The question was which of 11 crystals that contain aluminium comes to a Young's modulus of 256 GPa, within 10 GPa. I calculated the Young's modulus one candidate at a time with PET-OMat-S in UPET.

For each candidate, the volume per atom is known from earlier calculations. Here they are:

| candidate | volume per atom (Å³) |
|---|---|
| Al3GaRu2 (C2) | 14.1 |
| YSc4Al2N7 (Cm) | 11.4 |
| Al4RhIr3 (Im-3m) | 13.7 |
| Sc6Al3Ga2InN12 (P-1) | 10.6 |
| Li2AlAg (Heusler) | 15.4 |
| TiTaAl2 (I4/mmm) | 16.4 |
| Al3InAg4Te8 (C2) | 32.3 |
| Ti2AlN3 (P-3m1) | 9.3 |
| AlFeCo2 (P4/mmm) | 11.6 |
| Al3NiCu2 (P-3m1) | 12.7 |
| AlGa5Sb6 (Pm) | 30.1 |

Earlier results for crystals that contain aluminium show that those with a larger volume per atom mostly have a lower Young's modulus, and I used this to guide the choice.

For Al3InAg4Te8, the first one I calculated, the result was 41 GPa. Since the result was below the target, I moved to TiTaAl2, with a smaller volume per atom of 16.4 Å³, and got 182 GPa. To bring the value up, the next candidate needed a smaller volume per atom, so I took AlFeCo2 (11.6 Å³), which gave 251 GPa. That makes this crystal the one being looked for, and the search stops here.